Setting the transverse strain of Pb2SeS (Pmm2) by variation of strain along [010] under uniaxial stress

Target for this series: a transverse strain of 0.207 % for Pb2SeS (Pmm2), within 0.030 %, by adjusting the strain along [010] under uniaxial stress. Calculations are done with PBEsol in GPAW 26.7.0. It should be recorded that runs were possible at -3, -1.5, +1.5 and +3 % and at no other settings.

Starting at -3 %, the calculation yielded 0.285 %. The present result is too high, and because a crystal that is stretched in one direction usually shrinks across it, the appropriate side of the range is clear. The next run, at -1.5 %, returned 0.140 %. The target of 0.207 % is bracketed by the results for -3 % and -1.5 %, which are neighbours among the available settings. Both miss the tolerance, so no setting is accepted. The result for -1.5 % is the closest, at 0.140 %. By linear interpolation the target would be reached at about -2.2 %.